The aim is a crystal with an effective hole mass of 0.792 mₑ, within 0.060 mₑ, chosen from 14 crystals that contain indium. Candidates are calculated one by one with LDA in Quantum ESPRESSO 7.5. I should add that the structures themselves were relaxed earlier with PBEsol, not with the method used for these values. Here is the minimum direct gap of each candidate, as found in earlier calculations.

| candidate | structure | minimum direct gap (eV) |
|---|---|---|
| GaInP2 | P-4m2 | 0.77 |
| Al2InB3N6 | P3m1 | 0.73 |
| ScInN2 | I-42d | 2.34 |
| ScGaInN3 | Imm2 | 1.43 |
| AlIn2N3 | R3 | 0.63 |
| ScAl2InO6 | P-3m1 | 3.10 |
| YAlIn2N4 | P3m1 | 0.85 |
| GaInO3 | P6_3/mmc | 1.74 |
| AlGa2In3N6 | P31m | 0.58 |
| Al3InO6 | R3 | 3.70 |
| ScAl2InN4 | P3m1 | 1.70 |
| AlGaIn2O6 | P-6m2 | 2.12 |
| YInN2 | P-4m2 | 1.45 |
| Y3Al2InN6 | P3m1 | 1.23 |

For crystals that contain indium, I know from earlier results that the effective hole mass mostly rises with the minimum direct gap. Where I need a larger effective hole mass, I pick a candidate whose minimum direct gap is larger.

My first choice is Al3InO6, with a result of 2.066 mₑ.

Since the value lies above the target, I choose a crystal with a smaller minimum direct gap. This is GaInO3 (1.74 eV), which gives 1.568 mₑ.

The result is too high. The next candidate should have a smaller minimum direct gap, so I take AlIn2N3, with 0.63 eV, and obtain 0.306 mₑ.

From a linear estimate based on the last two results, the target should lie near a minimum direct gap of 1.06 eV. The closest remaining candidate is Y3Al2InN6 (1.23 eV). It gives 0.487 mₑ.

The result is too low. The next candidate should have a larger minimum direct gap, so I take ScAl2InN4, with 1.70 eV, and obtain 0.740 mₑ.

The result for ScAl2InN4 is 0.740 mₑ, which meets the target of 0.792 mₑ after five runs.